Which of 11 crystals of space group I4_1/amd has a minimum optical phonon frequency of 77 cm⁻¹, within 4 cm⁻¹? I calculate the minimum optical phonon frequency with PBE in the unnamed code, one candidate at a time.

Earlier calculations provide the volume per atom for each candidate, as follows.

| candidate | volume per atom (Å³) |
|---|---|
| SnSiO4 | 10.99 |
| CaMnSe2 | 23.07 |
| NaLaO2 | 16.73 |
| BiPO4 | 13.55 |
| ZrSiO4 | 11.19 |
| NaGdO2 | 14.54 |
| TiTaN2 | 10.21 |
| Mn2AlO4 | 10.61 |
| CaMnO2 | 12.43 |
| MgWO4 | 13.17 |
| CaMnS2 | 20.11 |

I chose candidates with this in mind: among crystals of space group I4_1/amd, earlier results show that the minimum optical phonon frequency is mostly lower where the volume per atom is larger.

Starting with TiTaN2, I obtain a minimum optical phonon frequency of 106 cm⁻¹.

To bring the value down, I pick BiPO4, with a larger volume per atom (13.55 Å³), and get 75 cm⁻¹.

This crystal meets the target of 77 cm⁻¹, which ends the search.